## The maximum zone-centre phonon frequency without LO shift of crystals that contain indium and a search for a set value

There are 9 crystals that contain indium to choose from. We want one with a maximum zone-centre phonon frequency without LO shift of 191.52 cm⁻¹, give or take 20.00 cm⁻¹. We calculate one candidate at a time with PET-MAD-S 1.6 in UPET 0.3.1.

We already know the mean atomic mass for all candidates. The table shows these values.

```
candidate,structure,mean atomic mass (u)
Li2In3Sn2Pb,Pmmm,100.37
Sc2Ga2InN5,R-3m,41.42
In2S3,R-3c,65.16
InAlN2,R-3m,42.45
InAu4Bi,R3,185.28
Al2In4SbP5,Cm,65.82
CaIn2P2,P6_3/mmc,66.33
InAlN2,P3m1,42.45
Al2In,Cmcm,56.26
```

Earlier results for crystals that contain indium show a trend. Those with a higher mean atomic mass mostly have a lower maximum zone-centre phonon frequency without LO shift. I used this to choose the next candidate.

For Al2In4SbP5, the first candidate, we get 381.08 cm⁻¹.

This is too high. So we pick a crystal with a higher mean atomic mass: Li2In3Sn2Pb, with 100.37 u. It gives 226.47 cm⁻¹.

The result is above the target. The next candidate should have a higher mean atomic mass. We choose InAu4Bi, at 185.28 u. It gives 164.44 cm⁻¹.

The closest result was InAu4Bi's, at 164.44 cm⁻¹. It is still outside the range where the wanted crystal should be. That range is 100.37 u to 185.28 u for the mean atomic mass, based on the results so far and the search rule. No untried candidate falls inside it, so the search ends here.